We look for the biaxial strain in the (001) plane at which the density of B2AsN (P-4m2) reaches 4.798 g/cm³, within 0.006 g/cm³, using HSE06 in the unnamed code. Any run has to use one of 0, +0.5, +1 and +1.5 %.

At 0 %, the first result is 4.875 g/cm³.

So far the result is too high. Given that stretching a crystal usually lowers its density, +1 % is the natural next step, and it gives 4.800 g/cm³.

Since this falls within the tolerance, no further run is needed.